Which of these 11 crystals of space group Fm-3m reaches a band gap of 1.06 eV, within 0.07 eV? Candidates are calculated singly with PBE in VASP 6.6.1. From earlier calculations, the candidates have the following values of formation energy.

| candidate | formation energy (eV/atom) |
|---|---|
| NaLaTi2O6 | −3.0232 |
| Na2TiCl6 | −1.6255 |
| Ce2ZrZnO6 | −2.6854 |
| Mo3Si | −0.0553 |
| Na3Sb | −0.4160 |
| GaPb2BiO6 | −1.0922 |
| Rb2NiF6 | −2.2223 |
| Mg2ScTaS6 | −0.6931 |
| Li3Au | −0.4141 |
| ScCd2SbO6 | −1.6008 |
| Li3Pb | −0.3165 |

Use the trend found earlier for crystals of space group Fm-3m: a higher formation energy mostly means a smaller band gap.

First, Li3Au. Its band gap comes out as 0.00 eV.

To bring the value up, we choose a lower formation energy. Na2TiCl6 has −1.6255 eV/atom and gives 2.00 eV.

A linear estimate places the target at about −1.0561 eV/atom in formation energy. Of the remaining crystals, GaPb2BiO6 (−1.0922 eV/atom) is nearest. Result: 0.00 eV.

By a straight line through the last two points, the target needs a formation energy near −1.3748 eV/atom. ScCd2SbO6, with −1.6008 eV/atom, is closest among the rest and yields 0.00 eV.

After four runs, the search for 1.06 eV stops without a match. The results and the search rule require a formation energy between −1.6255 eV/atom and −1.6008 eV/atom, and none of the remaining candidates lies in that interval. The nearest value found was 2.00 eV, for Na2TiCl6.